Goal: find the thickness of a hydrogen-capped film with (001) faces that brings the band gap of Sn (diamond) to 1.7 eV within 0.1 eV, using PBEsol calculations in Quantum ESPRESSO. Only the following settings can be run: 4.9, 6.5, 8.2 and 9.8 Å.

The first run, at 6.5 Å, gives 1.2 eV. The result lies below the target. To see which way the value moves, I made a second run at 4.9 Å. It comes out at 1.7 eV. This value is acceptable, and I stopped the search.